## Determination of the biaxial strain in the (001) plane required for a target volume per atom in MnCo7 (P4/mmm)

The aim was to identify the biaxial strain in the (001) plane at which MnCo7 (P4/mmm) has a volume per atom of 10.852 Å³, within 0.009 Å³. To this end, PBEsol calculations were carried out with VASP. The available settings are restricted to 0, +1, +2 and +3 %.

A value of 10.932 Å³ resulted from the initial run at +3 %. The value obtained so far was too high. Since stretching a crystal usually gives it more volume, the search moved to +1 %, which gave 10.795 Å³. From a straight line through the two most recent points, the target is expected at about +1.8 %. The run at +2 %, the nearest available setting, yielded 10.853 Å³. The deviation from the target of 10.852 Å³ is smaller than the tolerance, and the search was stopped at this point.